Target: transverse speed of sound of 2.63 km/s, tolerance 0.04 km/s. Candidates: 9 crystals of space group Pm. Method: MACE-MPA-0. Program: MACE. Calculations are made one candidate at a time.

Values of mean nearest-neighbour distance for all candidates are available from earlier calculations and are given in the table.

| candidate | mean nearest-neighbour distance (Å) |
|---|---|
| Cd8Te3Se2S3 | 2.6658 |
| Co2NiPdGe4 | 2.3772 |
| Al3InO6 | 1.8478 |
| AlIn5SbAs5 | 2.6249 |
| MgCdCu2O4 | 1.9947 |
| Co2NiPtB4 | 1.9808 |
| Al2Ga2SbN3 | 2.0160 |
| ZrHf3Si2C2 | 2.3059 |
| AlGa2InBi2As2 | 2.5932 |

Earlier results for crystals of space group Pm show that those with a larger mean nearest-neighbour distance mostly have a lower transverse speed of sound. This guides the choice of candidates.

Run 1, Al3InO6: 2.85 km/s. Since the value exceeds the target, the search moves to a larger mean nearest-neighbour distance. MgCdCu2O4, at 1.9947 Å, gives 2.05 km/s. From a linear estimate, the target corresponds to a mean nearest-neighbour distance near 1.8882 Å. Co2NiPtB4, with 1.9808 Å, is the nearest remaining choice and gives 2.63 km/s. This is the crystal that was looked for. No further candidates are examined.